Band gap of K3MoF6 (Fm-3m) as a function of pressure

Task: find the pressure that brings the band gap of K3MoF6 (Fm-3m) to 0.98 eV (tolerance 0.02 eV). Method: LDA, program: SIESTA. Before these calculations, the structures were relaxed with PBEsol. Admissible settings: 0, 5, 10 and 15 GPa. No intermediate values can be computed.

The search begins at 15 GPa, where the value is 1.34 eV. The first run used a setting at one end of the range, and its value was too high. Only settings on one side remain, so the next run uses 5 GPa. It gives 1.16 eV. Not yet far enough. Continuing to 0 GPa yields 0.99 eV. This meets the target 0.98 eV within the tolerance. The search ends, having taken three runs.